Among 11 films with (11-20) faces that contain phosphorus, one with an ionisation energy of 6.16 eV, within 0.10 eV, is to be found. Candidates are calculated one by one with r2SCAN in GPAW 26.7.0. For each candidate, the band gap is available from earlier calculations, as listed here.

```
candidate         crystal structure   film  band gap (eV)
Ba2TlPCl2(11-20)              P-6m2  6.6 Å           0.29
B2PN(11-20)                     R3m  8.7 Å           0.58
In3AsPN(11-20)                 P3m1  6.0 Å           0.70
K4HgP2(11-20)                  R-3m  8.4 Å           0.64
Al4PN3(11-20)                  P3m1  8.2 Å           1.44
Al2AsP(11-20)                   R3m  3.9 Å           2.52
Ga2AsP(11-20)                   R3m  6.0 Å           0.62
AlInSbP(11-20)                  R3m  8.6 Å           1.40
Al2InPN2(11-20)                P3m1  5.2 Å           0.81
In2AsP(11-20)                   R3m  6.3 Å           0.82
Al2InBP4(11-20)                P3m1  7.5 Å           1.60
```

We can be guided by a trend seen before in films with (11-20) faces that contain phosphorus: those with a larger band gap mostly have a higher ionisation energy.

The first candidate is Al2InBP4(11-20), and its ionisation energy comes out as 5.45 eV. The result is below the target. The next candidate should have a larger band gap, so we take Al2AsP(11-20) (2.52 eV) and obtain 6.14 eV. That matches the target of 6.16 eV, and the search is complete.